## Finding the strain along [010] under uniaxial stress that gives TaAlO4 (C2/m) the required band gap

The question is at which strain along [010] under uniaxial stress the band gap of TaAlO4 (C2/m) reaches 4.15 eV, within 0.01 eV. We answer it with PBEsol calculations in CP2K 2026.2. The structures used here were first relaxed with r2SCAN. The tabulated values were then calculated on those fixed structures. Keep in mind that the calculations are available at -2.25, -1.5, -0.75 and 0 % and at no other settings.

Run 1 is at 0 % and yields 4.09 eV. Starting from an extreme setting, the first result was too low. Settings on that side are exhausted by definition, so we move inward to -1.5 %. The result there is 4.15 eV. This falls inside the tolerance, so no further runs are needed. In total the search took two runs.